This section searches 8 crystals that contain cobalt for one whose longitudinal speed of sound equals 5.32 km/s, allowing a deviation of 0.07 km/s. Each candidate is calculated separately in UPET with PET-OMat-S. The following table lists the mean nearest-neighbour distance of the candidates, taken from earlier calculations.

\begin{tabular}{lr}
\hline
candidate & mean nearest-neighbour distance (Å) \\
\hline
Mn2CoNi (Pmm2) & 2.440 \\
FeCo2Ni (P4/mmm) & 2.493 \\
CoAg (NiAs type) & 2.710 \\
Ti3Co3Si2Ge (P-62m) & 2.420 \\
Co3Pt (Cu3Au type) & 2.582 \\
VCoNi3Mo (C2) & 2.526 \\
CoNiSn8 (C222) & 2.710 \\
MnCoCu5Pd (Pmm2) & 2.543 \\
\hline
\end{tabular}

For crystals that contain cobalt, previous results suggest that the mean nearest-neighbour distance and the longitudinal speed of sound tend to move in opposite directions: those with a larger mean nearest-neighbour distance mostly have a lower longitudinal speed of sound. This serves as a guide in the present search. The calculation for VCoNi3Mo, taken first, gives 6.06 km/s. The result is above the target, which points to a crystal with a larger mean nearest-neighbour distance. For Co3Pt, with a mean nearest-neighbour distance of 2.582 Å, the value obtained is 4.46 km/s. The straight line defined by the last two results reaches the target at a mean nearest-neighbour distance of approximately 2.552 Å. The next calculation is therefore made for MnCoCu5Pd, whose mean nearest-neighbour distance of 2.543 Å is closest, and gives 4.80 km/s. The search ends here without success. On the basis of the results so far and the rule that directed the search, the wanted crystal would have a mean nearest-neighbour distance between 2.526 Å and 2.543 Å. Among the candidates not yet tried, none lies in this interval. The closest value reached was MnCoCu5Pd's, 4.80 km/s.